# Finding the strain along [100] under uniaxial stress that gives HfTiO4 (Pc) a chosen uniaxial stress

The strain along [100] under uniaxial stress is varied for HfTiO4 (Pc). The aim is a uniaxial stress of 2.6 GPa, with a tolerance of 0.3 GPa. MACE 0.3.16 computes each run with MACE-MPA-0+D3(BJ). Only the following settings can be computed: -1, -0.5, +0.5 and +1 %.

First run: at -1 %, the value is -2.7 GPa. The value so far is too low. We know that more stretching needs more tensile stress. The next setting is therefore -0.5 %. It gives -1.4 GPa. From the last two runs, a straight line gives about +1.04 %. We take +1 %, the nearest setting. It returns 2.8 GPa. This matches the target of 2.6 GPa within the tolerance. The search ends after three runs.

The table lists every run described above, in the order in which it was made.

```
strain (%),uniaxial stress (GPa)
-1,-2.7
-0.5,-1.4
1,2.8
```